Calculations with PBEsol, performed in VASP, are used to determine the share of Al replaced by Ga at which Al3InO6 (R3) attains a mean nearest-neighbour distance of 1.92 Å, to within 0.01 Å. The set of settings at which calculations were possible is limited to 0, 33.3, 66.7 and 100 %.

The search begins at 100 %, where the value obtained is 1.96 Å. A value that is too high at an extreme setting leaves only one direction open. Accordingly, 66.7 % was examined next, and it gave 1.94 Å. The last two results, joined by a straight line, indicate a setting of about 33 %. The next run uses the closest available value, 33.3 %, and gives 1.92 Å. This value meets the target of 1.92 Å within the tolerance, so no further runs are required.

The complete sequence of runs is given in the table that follows, beginning with the earliest.

```
share replaced (%)  mean nearest-neighbour distance (Å)
100                                                1.96
66.7                                               1.94
33.3                                               1.92
```